From 12 crystals of space group P3m1 that contain sulfur, a crystal is to be identified whose minimum direct gap is 1.13 eV, within 0.09 eV. The minimum direct gap is obtained one candidate at a time from r2SCAN calculations in the unnamed plane-wave code.

The mean nearest-neighbour distance of each candidate is known from earlier calculations and is listed below.

| candidate | mean nearest-neighbour distance (Å) |
|---|---|
| Zn3Se2S | 2.40 |
| Zn2Cd2TeSe2S | 2.51 |
| Zn3CdSeS3 | 2.38 |
| Cd3TeS2 | 2.59 |
| Zn4Te2SeS | 2.47 |
| MgCdS2 | 2.48 |
| Cd8Se3S5 | 2.57 |
| Zn4SeS3 | 2.35 |
| MgHgS2 | 2.49 |
| ZnHgS2 | 2.40 |
| MgZn5Se2S4 | 2.36 |
| MgZnS2 | 2.36 |

The choice is guided by earlier results for crystals of space group P3m1 that contain sulfur: where the mean nearest-neighbour distance is larger, the minimum direct gap mostly takes a smaller value.

For MgZn5Se2S4, the first candidate, the calculation gives 2.22 eV. To lower the result, the search moves to a larger mean nearest-neighbour distance: MgCdS2, with 2.48 Å, gives 2.49 eV. The value for MgCdS2 departs from the target, contrary to expectation from the mean nearest-neighbour distance. Other factors evidently play a part. The search proceeds. As the value exceeds the target, the next candidate should have a larger mean nearest-neighbour distance. This is Cd3TeS2, at 2.59 Å, which gives 0.33 eV. The last two results, joined by a straight line, point to a mean nearest-neighbour distance of about 2.55 Å. The nearest candidate left is Cd8Se3S5 (2.57 Å), which gives 1.12 eV. As this agrees with the target value of 1.13 eV within the tolerance, this crystal is the one sought.